# Dependence of the change in volume per atom of MnNiSb (half-Heusler) on pressure

Sought: the pressure that gives MnNiSb (half-Heusler) a change in volume per atom of -9.1 % ± 0.4 %. Method: PBEsol. Program: VASP 6.6.1. Calculations are available only at 5, 10, 15 and 20 GPa.

An initial calculation at 10 GPa gives -6.5 %. This is too high. The direction of the dependence is not yet known, so a second run is made at 5 GPa. It gives -3.5 %. The straight line through the previous two results meets the target at roughly 14.3 GPa, so the next run is at 15 GPa, the closest setting available. It gives -9.0 %. The deviation from the target -9.1 % is within the tolerance, so the search stops here.